The density is calculated with r2SCAN in VASP for one candidate at a time, until one of 14 crystals that contain calcium gives 2.056 g/cm³ within 0.200 g/cm³.

The following table gives the mean atomic mass of each candidate, known in advance.

| candidate | structure | mean atomic mass (u) |
|---|---|---|
| CaCu2Sn2 | Cmcm | 80.9 |
| CaNbVO6 | Cm | 31.1 |
| CaC2 | I4/mmm | 21.4 |
| SrCaAsI | Pmm2 | 82.4 |
| CaPb3F8 | Pm-3m | 67.8 |
| SrCaHf2O6 | Imm2 | 58.1 |
| CaCl2 | rutile | 37.0 |
| CaAlPO | P6_3mc | 28.5 |
| Ca3WO6 | R-3 | 40.0 |
| Ca2SiCO6 | R32 | 21.6 |
| CaNi2 | cubic Laves | 52.5 |
| Sr2CaSe3 | P-3m1 | 75.4 |
| Ca2MgSe3 | Immm | 56.9 |
| SrCaNb2O6 | I-42m | 41.0 |

Among crystals that contain calcium, a higher mean atomic mass has mostly been found together with a higher density in earlier calculations, and the search is guided accordingly. First, Sr2CaSe3 is calculated. Its density is 4.266 g/cm³. Too high. A lower mean atomic mass is chosen next, that of CaNi2 (52.5 u), which yields 5.790 g/cm³. The result for CaNi2 moved away from the target, against the rule of thumb, so the mean atomic mass is not all that counts. The search is continued. Since the value is too high, CaC2 is calculated next for its lower mean atomic mass of 21.4 u. The result is 2.216 g/cm³. The crystal sought is thus identified after three runs.